On the density of crystals of two elements and the choice of a crystal with a set value

Which of 14 crystals of two elements comes to a density of 4.95 g/cm³, within 0.20 g/cm³, was determined through successive rVV10 calculations in the unnamed code, one candidate per run. The mean atomic mass of each candidate is already known and is listed in the following table.

\begin{tabular}{lr}
\hline
candidate & mean atomic mass (u) \\
\hline
TiCl2 (CdI2 type) & 39.6 \\
GeO (P4/nmm) & 44.3 \\
BiBr (C2/m) & 144.4 \\
HfSe3 (P2\_1/m) & 103.9 \\
MgO (wurtzite) & 20.2 \\
TiS2 (R-3m) & 37.3 \\
Bi2Se (P-3m1) & 165.6 \\
TiO2 (R3m) & 26.6 \\
Bi8S9 (R-3m) & 115.3 \\
AlCl3 (R-3) & 33.3 \\
HfS2 (CdI2 type) & 80.9 \\
Se2C (CdI2 type) & 56.7 \\
Ti2N (rutile) & 36.6 \\
TiS3 (P2\_1/m) & 36.0 \\
\hline
\end{tabular}

For crystals of two elements, earlier calculations indicate that the density is mostly higher where the mean atomic mass is higher. The search made use of this.

The first candidate is BiBr, whose density comes out as 6.75 g/cm³. Since the value exceeds the target, the next candidate is HfSe3, whose mean atomic mass is lower at 103.9 u. Its result is 7.06 g/cm³. The outcome for HfSe3 runs counter to the expected trend, so the mean atomic mass cannot be the sole guide. As the value is above the target, Se2C is chosen next for its lower mean atomic mass of 56.7 u, and it gives 5.35 g/cm³. According to a linear estimate, the target corresponds to a mean atomic mass of about 45.7 u. The candidate closest to this among those left is GeO (44.3 u), with a result of 4.90 g/cm³. Its result meets the target of 4.95 g/cm³ within the tolerance, which identifies it as the crystal sought.